# Workflow record: band gap of SrCdF4 (R-3m) controlled by pressure

At which pressure would the band gap of SrCdF4 (R-3m) come to 4.49 eV, within 0.02 eV? This was determined by PBEsol calculations in Quantum ESPRESSO 7.5. The set of settings at which runs could be made was restricted to 0, 4, 8 and 12 GPa.

A first calculation was made at 0 GPa. The result was 4.05 eV. The first run sat at one end of the range of settings and fell short of the target. With settings left on one side only, 8 GPa was chosen next. It gave 4.36 eV. A linear estimate from the last two runs put the target at about 11.4 GPa, so the next run was made at the nearest available setting, 12 GPa. It gave 4.48 eV. With the result within the tolerance around the target of 4.49 eV, the search was complete after three runs.